For CoPd (WC type), the strain along [11-20] under uniaxial stress is varied until the calculated volume per atom equals 13.418 Å³ within 0.010 Å³. All runs use PET-OMat-S in UPET. Calculations are available only at the settings -2.4, -1.2, 0, +1.2 and +2.4 %.

The search begins at 0 %, where the result is 13.368 Å³.

It is established that stretching a crystal usually gives it more volume. Since the value so far is too low, the search moved to +1.2 %, where the calculation gave 13.418 Å³. That result is within the tolerance, and the search is complete after two runs.